Suppose we need V3Sn (Pm-3n) with a lattice parameter a of 4.910 Å, within 0.001 Å. Which share of V replaced by Mo achieves this? Calculations with HSE06 in the unnamed plane-wave code will tell. Calculations are available only at the following settings: 0, 4.17, 8.33 and 16.67 %.

To start, we try 16.67 %, which gives 4.936 Å. Our first choice was an extreme setting, and it produced a value that is too high. Only one side of the range is left to search. Running 4.17 % gives 4.918 Å. The last step helped but did not go far enough. At 0 % the result is 4.910 Å. That value lies close enough to the target of 4.910 Å, and the search stops after three runs.

Gathered in one place, the runs of this exercise are listed below in the sequence in which they were made.

```
share replaced (%)  a (Å)
16.67               4.936
4.17                4.918
0                   4.910
```